Which of 12 crystals that contain tantalum has a density of 7.8 g/cm³, to within 0.1 g/cm³? We calculate the density for one candidate at a time, using rev-vdW-DF2 in VASP. Before any calculation, the mean atomic mass of all candidates is known. It is listed below.

| candidate | mean atomic mass (u) |
|---|---|
| Ta2WN3 (R32) | 98.0 |
| TaMoTe2Se2 (P-6m2) | 115.0 |
| HfTaTe2S2 (P2/m) | 113.1 |
| TaSi7Ge4C4 (P3m1) | 44.8 |
| TaNbTe2Se2 (P-6m2) | 114.5 |
| TaW2SnS8 (P3m1) | 77.0 |
| Ta2SnSe4S2 (P3m1) | 95.6 |
| TaSiSnC (R3m) | 84.9 |
| TaAlO4 (P-4m2) | 45.3 |
| TaWSe2S2 (P-6m2) | 97.8 |
| Ta3WTe2Se6 (P3m1) | 121.3 |
| Ta2Mo2Te7Se (P3m1) | 127.2 |

To guide the choice, we use what earlier results for crystals that contain tantalum show, namely that a higher mean atomic mass usually comes with a higher density.

1. The first candidate is TaW2SnS8, and its density comes out as 6.6 g/cm³.
2. The value lies below the target, so the next candidate should have a higher mean atomic mass. We take Ta2SnSe4S2, with 95.6 u, and obtain 6.9 g/cm³.
3. We are below the target and therefore move to a higher mean atomic mass. For HfTaTe2S2, at 113.1 u, we find 7.8 g/cm³.

The result meets the condition, so this is the crystal sought, found after three runs.